**Finding the strain along [001] under uniaxial stress at which SiGe2Sn (P-4m2) has the desired density**

This search concerns SiGe2Sn (P-4m2): which strain along [001] under uniaxial stress brings its density to 4.641 g/cm³, within 0.005 g/cm³? Each run is a calculation with PBEsol in CP2K 2026.2. Runs may be made at 0, +1.2, +2.4 and +3.6 %. No other settings are possible.

The search begins at +1.2 %, with a result of 4.683 g/cm³. The value obtained is too high. Physically, stretching a crystal usually lowers its density. The search accordingly proceeds to +3.6 %, with a result of 4.631 g/cm³.

The runs at +1.2 % and +3.6 % lie on either side of the target. The next run, at +2.4 %, gives 4.656 g/cm³. Result: no setting found. The target (4.641 g/cm³) lies between the values from +2.4 % and +3.6 %, two neighbouring settings, and both miss the tolerance. The closest value is 4.631 g/cm³, from +3.6 %. A linear estimate between them gives about +3.1 %.